In this exercise, we search 9 crystals of four elements for one with a density of 6.443 g/cm³, to within 0.100 g/cm³. Each candidate is calculated separately with PBE in VASP.

We already know the mean atomic mass of all candidates. They are listed below.

| candidate | structure | mean atomic mass (u) |
|---|---|---|
| TaVFe2O8 | Amm2 | 39 |
| Pb2BiPS6 | C2/m | 85 |
| NiCuAg4Sb2 | Pmm2 | 100 |
| Li8SiGeO8 | Amm2 | 16 |
| Cs2CdClF3 | Immm | 67 |
| Na8TeSeO10 | P1 | 28 |
| La2TiS2N2 | P-6m2 | 60 |
| Sr2Zr2Te3O3 | Pmmm | 79 |
| GeSn2Pb4C | P3m1 | 144 |

Earlier results for crystals of four elements show that those with a higher mean atomic mass mostly have a higher density. We use this to guide the choice.

We start with NiCuAg4Sb2. Its density is 9.237 g/cm³.

Too high. Next is TaVFe2O8, whose mean atomic mass is lower, at 39 u. Its result is 5.040 g/cm³.

From a linear estimate based on the last two runs, the target should lie at a mean atomic mass near 59 u. The closest candidate left is La2TiS2N2, with 60 u. Its result is 5.164 g/cm³.

Too low. Next is Pb2BiPS6, whose mean atomic mass is higher, at 85 u. Its result is 5.934 g/cm³.

This is where the search stops without a match. Going by the results so far and the rule we used to pick candidates, the crystal we want should have a mean atomic mass between 85 u and 100 u. None of the untried candidates falls in that window. The closest we got was Pb2BiPS6, with 5.934 g/cm³.